### Screening crystals of space group P4/nmm by Fermi velocity

The aim is to find, among 12 crystals of space group P4/nmm, one whose Fermi velocity comes to 2.488 ×10⁵ m/s, within 0.300 ×10⁵ m/s. I ran PBE in Quantum ESPRESSO 7.5 for one candidate at a time. Here are the candidates with their volume per atom, as found in earlier calculations:

| candidate | volume per atom (Å³) |
|---|---|
| NiRu | 12.4 |
| NiMo | 13.4 |
| HfCd | 21.8 |
| ZrS | 18.0 |
| NiCu | 11.4 |
| ZrAg | 20.3 |
| TiAg | 17.5 |
| NiPd | 13.2 |
| AlCu | 13.9 |
| AlAg | 17.0 |
| ZrCd | 22.2 |
| TiCd | 19.1 |

In my earlier results for crystals of space group P4/nmm, those with a larger volume per atom mostly also have a higher Fermi velocity. I used this to guide the choice, but only within crystals of space group P4/nmm. First I calculated AlCu and got 8.855 ×10⁵ m/s. Since the result was too high, the next candidate needed a smaller volume per atom. I chose NiCu, with 11.4 Å³, and got 2.591 ×10⁵ m/s. Since this result is within the tolerance, I stopped here. This is the crystal the search was for.